### Finding the strain along [1-100] under uniaxial stress that gives WMoO4 (P-6m2) a chosen density

I looked for the strain along [1-100] under uniaxial stress at which the density of WMoO4 (P-6m2) reaches 8.32 g/cm³, within 0.01 g/cm³, by calculating it with PBE+D3(BJ) in VASP. Only -1, -0.5, 0, +0.5 and +1 % can be used as settings.

The first run, at 0 %, gives 8.27 g/cm³. The value so far is too low. Since stretching a crystal usually lowers its density, I moved to −0.5 %, which gave 8.29 g/cm³.

A linear estimate from the last two points gives about −1.25 %, so I chose the nearest available setting, −1 %. This yields 8.32 g/cm³. This is within the tolerance of the target, so I stopped the search here.